Screening crystals of space group P2_1/m for a target value of the band gap

Among 12 crystals of space group P2_1/m, one is sought whose band gap equals 1.70 eV within 0.20 eV. The candidates are calculated one after the other with SCAN in VASP. The crystal structures had been relaxed with r2SCAN before these calculations.

Already known for all candidates is the mean atomic mass, listed in the table below.

```
candidate  mean atomic mass (u)
K2HBrO                    35.02
Hf3CN2                    95.92
AlAu                     111.98
NaHO                      13.33
Si3Ge                     39.22
BaSb2                    126.95
ZnPbO2                    76.14
ZrTiO4                    33.85
BaTeO3                    62.59
RuMo3                     97.23
Hf2N2O                    80.20
MgCuO2                    29.96
```

Among crystals of space group P2_1/m, the band gap has in earlier results mostly fallen as the mean atomic mass rises, and the search is guided accordingly.

For RuMo3, the first candidate, the calculation gives 0.00 eV. Since the value is too low, a candidate with a lower mean atomic mass is chosen, namely BaTeO3 (62.59 u). The calculation gives 3.07 eV. A straight line through the last two results puts the target at a mean atomic mass of about 78.05 u. Of the crystals left, ZnPbO2 comes nearest, with 76.14 u. It gives 2.15 eV. The last two results, joined by a straight line, point to a mean atomic mass of about 82.77 u. The nearest candidate left is Hf2N2O (80.20 u), which gives 1.58 eV. The search is thus complete: this crystal meets the requirement within the tolerance.